Runs with PBE in GPAW were made to find the share of V replaced by W at which V (bcc) had a volume per atom of 16.2 Å³, within 0.1 Å³. Runs were possible only at the following settings: 0, 25, 50, 75 and 100 %.

At 0 %, the first run gave 13.6 Å³. A value that was too low came from the first run, which had used the setting at the end of the range. The search therefore continued with 50 % on the only side left, and this run gave 14.7 Å³.

The last step had gone the right way but not far enough, so the next run was made at 100 %, further on. It gave 16.1 Å³. This met the tolerance, and no further runs were needed. In total, three runs were made.